This search asks at which biaxial strain in the (001) plane the density of Ti3Co2Ni2Si5 (Pmm2) reaches 5.020 g/cm³, within 0.008 g/cm³. PBE calculations in the unnamed code answer it. For this question, the data set offers runs at 0, +1, +2 and +3 % and nowhere else.

The search begins at 0 %, which gives 5.072 g/cm³. So far the result is too high. Because stretching a crystal usually lowers its density, the next run uses +1 % and obtains 5.019 g/cm³. That matches the target of 5.020 g/cm³ within the tolerance, and the search ends after two runs. Between the runs, interpolation reaches exactly 5.020 g/cm³ at roughly +0.98 %.